## Setting the density of Ta2W3 (Fmmm) by variation of strain along [100] under uniaxial stress

The question is at which strain along [100] under uniaxial stress the density of Ta2W3 (Fmmm) reaches 18.40 g/cm³, within 0.01 g/cm³. Calculations with EAM in LAMMPS are used to answer it. Only the settings -2, -1, 0, +1 and +2 % were available for the calculations.

At +2 %, the result was 18.13 g/cm³. It is known that stretching a crystal usually lowers its density. As the present value is too low, the search moved to +1 %, which gave 18.20 g/cm³. According to a linear estimate based on the last two runs, the target lies at about -1.9 %. The nearest possible setting is -2 %, and it gave 18.40 g/cm³. This result falls within the accepted tolerance around the target of 18.40 g/cm³. No further setting was tested.

A complete record of the runs, arranged in the order in which they were performed, is given below.

\begin{tabular}{lr}
\hline
strain (\%) & density (g/cm³) \\
\hline
2 & 18.13 \\
1 & 18.20 \\
-2 & 18.40 \\
\hline
\end{tabular}